Reaching a target band gap for LuAlO3 (P6_3/mmc) by varying the biaxial strain in the (10-10) plane

The aim here is to find the biaxial strain in the (10-10) plane at which LuAlO3 (P6_3/mmc) has a band gap of 5.55 eV, to within 0.01 eV, using HSE06@PBE in GPAW 26.7.0. All calculations start from structures that had already been relaxed with r2SCAN. We can run calculations at -1.5, -1, -0.5 and 0 %, and at no other settings.

We start at 0 %, which gives 5.47 eV. Next came -1 %, which gave 5.52 eV. It was chosen because the first run, made at the outermost setting, had produced a value that was too low, leaving only the settings on one side. A straight line through the last two runs reaches the target at about -1.60 %. The nearest available setting is -1.5 %, which gives 5.55 eV. This run meets the target. At -1.5 % we obtain 5.55 eV, and the search ends after three runs.